Tuning of the band gap of Pt4SeS7 (single layer) by biaxial strain in its plane

For Pt4SeS7 (single layer), the biaxial strain in its plane giving a band gap of 1.410 eV within 0.007 eV is located with GFN1-xTB calculations in tblite 0.8.0. Calculations can be carried out only at 0, +0.5, +1 and +2 %.

At +0.5 %, a value of 1.379 eV is obtained.

Since the result is too low and one run does not show the direction, +1 % is tried next. The result is 1.344 eV.

A linear estimate from the last two runs puts the target near +0.06 %. At 0 %, the closest setting available, 1.409 eV is obtained.

Since the target is reached within the tolerance, the search is complete.